### The Young's modulus of crystals with the zinc-blende structure and a search for a chosen value

My aim was to find a crystal among 10 crystals with the zinc-blende structure with a Young's modulus of 294.0 GPa, allowing a deviation of 10.0 GPa. Each candidate was calculated separately with PBEsol in VASP 6.6.1.

Earlier calculations give the mean nearest-neighbour distance for every candidate. I list them below.

| candidate | mean nearest-neighbour distance (Å) |
|---|---|
| BaO | 2.537 |
| ZnTe | 2.628 |
| CuTe | 2.508 |
| CuS | 2.221 |
| CdTe | 2.812 |
| HfN | 2.105 |
| BN | 1.562 |
| BAs | 2.069 |
| NiS | 2.151 |
| TlAs | 2.702 |

My choice was guided by a trend in earlier results for crystals with the zinc-blende structure: those with a larger mean nearest-neighbour distance mostly have a lower Young's modulus.

I started with HfN, which gave 232.2 GPa. The value was too low. I therefore picked BAs, with a smaller mean nearest-neighbour distance of 2.069 Å, and got 294.3 GPa. I took this crystal as the answer, having made two runs.